# Search over share of Si replaced by Al for a target volume per atom of CoSiGe (P4/nmm)

We look for the share of Si replaced by Al that brings the volume per atom of CoSiGe (P4/nmm) to 13.46 Å³, to within 0.05 Å³, with r2SCAN calculations run in VASP. Calculations are limited to the settings 0, 25, 50, 75 and 100 %.

Starting point: 75 %, giving 14.25 Å³. Too high. With a single point the direction is unknown, so we try 25 %, which gives 13.70 Å³. A straight line through the last two runs reaches the target near 3 %. The nearest available setting is 0 %, which gives 13.49 Å³. The result is close enough to 13.46 Å³, and the search ends here.

For reference, the following table collects the runs described above in the order in which they were made.

| share replaced (%) | volume per atom (Å³) |
|---|---|
| 75 | 14.25 |
| 25 | 13.70 |
| 0 | 13.49 |